The question is simple to state: what biaxial strain in the (0001) plane gives SiC (P6_3mc) a volume per atom of 10.109 Å³, to within 0.060 Å³? Calculations with PBE+D3 in Quantum ESPRESSO provide the answer. I can only run the calculation at the following settings: -3, -1.5, 0, +1.5 and +3 %.

A run at 0 % comes first, and it yields 10.398 Å³.

My result is too high at this point. Since stretching a crystal usually gives it more volume, the next setting should be -3 %. It gives 9.844 Å³.

Fitting a straight line through the two latest runs, I estimate -1.6 %. At -1.5 %, the closest setting available, the value is 10.118 Å³.

That meets the tolerance, and the search is complete.